Screening of films that contain zinc for a chosen electron affinity

The question here is which of 11 films that contain zinc has an electron affinity of 4.0 eV, within 0.1 eV. I calculated the electron affinity for one candidate at a time with PBE in SIESTA. I list below the band gap of the candidates, as known from earlier calculations.

\begin{tabular}{lrrr}
\hline
candidate & crystal structure & film & band gap (eV) \\
\hline
Mg2ZnCdO4(010) & Amm2 & 12.0 Å & 1.07 \\
ZnHg2SeS2(11-20) & P3m1 & 8.3 Å & 1.29 \\
MgZnTe2(11-20) & P3m1 & 4.5 Å & 3.10 \\
MgZnCd2Te4(010) & Cm & 6.9 Å & 1.89 \\
MgZn2O3(010) & Imm2 & 4.9 Å & 2.02 \\
MgZnSe2(11-20) & P3m1 & 6.2 Å & 2.74 \\
Ta2ZnO6(001) & C2 & 5.8 Å & 3.86 \\
ZnCdSeS(11-20) & P3m1 & 6.2 Å & 2.26 \\
InGaZnO4(11-20) & R3m & 6.7 Å & 1.59 \\
ZnSe(10-10) & – & 14 Å, Se at the surface & 1.70 \\
ZnO(10-10) & wurtzite & 5.7 Å & 1.60 \\
\hline
\end{tabular}

The choice was guided by earlier results for films that contain zinc, in which a larger band gap mostly came with a smaller electron affinity.

A first calculation for ZnHg2SeS2(11-20) gave 4.2 eV.

This is too high, so I turned to a crystal with a larger band gap: InGaZnO4(11-20), whose band gap is 1.59 eV. It gave 4.6 eV.

Against expectation, InGaZnO4(11-20) moved the value away from the target, and the band gap is therefore not the whole story. With the result too high, a larger band gap was called for, and ZnCdSeS(11-20) (2.26 eV) came next, giving 3.6 eV.

A straight line through the last two results put the target at a band gap of about 1.99 eV. Of the remaining candidates, MgZn2O3(010) came nearest (2.02 eV) and gave 3.7 eV.

This is too low, so I turned to a crystal with a smaller band gap: ZnSe(10-10), whose band gap is 1.70 eV. It gave 4.0 eV.

Its value matches the target of 4.0 eV within the tolerance, so this is the crystal I was looking for.